Which of the 12 crystals of two elements has a minimum direct gap of 1.2 eV, to within 0.1 eV? Calculations with revPBE in FLEUR MaX-R8.1 answer this, taking one candidate at a time. The geometries were taken from a prior relaxation with r2SCAN.

Known mean atomic mass of the candidates:

| candidate | mean atomic mass (u) |
|---|---|
| PbS (rock salt) | 120 |
| CuI (zinc blende) | 95 |
| LaBr3 (P6_3/m) | 95 |
| PbSe (rock salt) | 143 |
| SrSe (rock salt) | 83 |
| LiH (rock salt) | 4 |
| PbTe (rock salt) | 167 |
| Rb2Se (antifluorite) | 83 |
| CdTe (zinc blende) | 120 |
| CuBr (zinc blende) | 72 |
| Rb2S (antifluorite) | 68 |
| HfO2 (rutile) | 70 |

Rule from earlier results, limited to crystals of two elements: a higher mean atomic mass mostly goes with a smaller minimum direct gap. This rule guides the choice.

The first candidate is PbTe, with a minimum direct gap of 0.9 eV.

The value is below the target, which calls for a lower mean atomic mass. PbSe, at 143 u, gives 0.4 eV.

The result for PbSe runs counter to the expected trend and moves away from the target, which shows that more than the mean atomic mass is involved. Further candidates are calculated. Since the value lies below the target, PbS is chosen for its lower mean atomic mass of 120 u. It yields 0.5 eV.

The result falls short of the target. The next candidate has a lower mean atomic mass: CuI (95 u), giving 1.3 eV.

The tolerance is met, and this crystal is the one looked for. The search took four runs.